The task is to pick from 14 crystals that contain silicon one whose minimum direct gap is 1.44 eV, to within 0.20 eV. I run rev-vdW-DF2 calculations in VASP for one candidate after another. The table below shows the mean nearest-neighbour distance for every candidate, taken from earlier calculations.

| candidate | structure | mean nearest-neighbour distance (Å) |
|---|---|---|
| AlSiSe | R-3m | 2.420 |
| Mg2SiSnSb4 | I-4 | 2.693 |
| WSiGe2O8 | P3 | 1.721 |
| SiPbSbP | R3m | 2.451 |
| Ca3SiSe | P3m1 | 2.959 |
| SiS2 | P2_1/c | 2.145 |
| Si3GeS8 | I-42m | 2.169 |
| HfSiC2 | P6_3mc | 1.972 |
| SiBr3 | C2/m | 2.223 |
| SiO2 | CdI2 type | 1.804 |
| SiCl3 | C2/m | 2.047 |
| WSiBi2O8 | Pm | 1.803 |
| MoSiBr4N2 | Amm2 | 2.014 |
| Si3GeO8 | P2/m | 1.799 |

In earlier results for crystals that contain silicon, the minimum direct gap is mostly smaller when the mean nearest-neighbour distance is larger. This tells me which candidate to try.

I begin with Si3GeO8 and get a minimum direct gap of 3.74 eV. To bring the value down I need a larger mean nearest-neighbour distance, so I calculate SiBr3 (2.223 Å) and find 3.82 eV. With SiBr3 I went further from the target, contrary to the rule of thumb. The mean nearest-neighbour distance alone does not decide the matter, and I go on. To bring the value down I need a larger mean nearest-neighbour distance, so I calculate Mg2SiSnSb4 (2.693 Å) and find 0.56 eV. A straight line through the last two results puts the target at a mean nearest-neighbour distance of about 2.566 Å. Of the crystals left, SiPbSbP comes nearest (2.451 Å), and it gives 1.09 eV. The result is below the target. Next I try AlSiSe, whose mean nearest-neighbour distance is smaller (2.420 Å), and obtain 1.46 eV. AlSiSe gives 1.46 eV, which lies within the tolerance. So the answer is AlSiSe, found in five runs.